To find the biaxial strain in the (001) plane that gives LuTaSi2O8 (I-4) a minimum direct gap of 5.52 eV (within 0.02 eV), we ran a series of HSE06@PBE calculations in GPAW. Keep in mind that the geometries come from an earlier relaxation with PBE. For this question, the choice is limited to -1.2, 0, +1.2 and +2.4 %, since those are the only settings at which runs are possible.

Starting at +2.4 %, we obtain 5.29 eV. Starting from an extreme setting, the first result was too low. Settings on that side are exhausted by definition, so we move inward to 0 %. The result there is 5.53 eV. This is acceptably close to the target of 5.52 eV, so the search is complete.